Goal: find the biaxial strain in the (0001) plane at which the c-axis product of resistivity and mean free path of Mg (hcp) equals 9.941 ×10⁻¹⁶ Ω m² to within 0.030 ×10⁻¹⁶ Ω m². Method: r2SCAN calculations in the unnamed plane-wave code. The available settings are 0, +0.5, +1 and +1.5 %. Values between them cannot be run.

At 0 %, the first run gives 9.580 ×10⁻¹⁶ Ω m².

The result of the first run, made at the edge of the range of settings, was below the target. This leaves settings on one side only. Of these, +1 % is run next, with the result 9.935 ×10⁻¹⁶ Ω m². No further runs are needed, because this value is within the tolerance. In total, the search took two runs.